Finding a crystal with a given maximum atomic spin moment among crystals of space group Pmm2

This section searches 8 crystals of space group Pmm2 for one with a maximum atomic spin moment of 2.15 μB, to within 0.03 μB. Candidates are calculated one at a time with vdW-DF-cx in SIESTA 5.4.2. The crystal structures used here had been relaxed beforehand with PBEsol. The density of states near the Fermi level of each candidate, known from earlier calculations, is listed in the table below.

```
candidate,DOS within 0.2 eV of the Fermi level (states/eV per atom)
CrFeCoNi,0.953
MnFeCoNi,1.220
HfFeCoNi,0.945
Fe2Ni3PdPt2,0.844
TiFeCoNi,0.925
MnFeCo2Ni4,1.022
FeCoNiPd,1.035
CoNiRu,1.305
```

For crystals of space group Pmm2, it is known from earlier results that the density of states near the Fermi level and the maximum atomic spin moment mostly move in opposite directions: those with a higher density of states near the Fermi level tend to have a smaller maximum atomic spin moment. This served as a guide in choosing.

For MnFeCo2Ni4, the first candidate, the maximum atomic spin moment is 2.97 μB. Since the result lies above the target, the next candidate should have a higher density of states near the Fermi level. This is CoNiRu, with 1.305 states/eV per atom, and its calculation gives 1.53 μB. The last two results define a straight line that reaches the target at a density of states near the Fermi level of about 1.183 states/eV per atom. Of the candidates not yet calculated, MnFeCoNi (1.220 states/eV per atom) is closest, and its result is 2.17 μB. The result agrees with the target of 2.15 μB within the tolerance, and the search among the crystals ends here.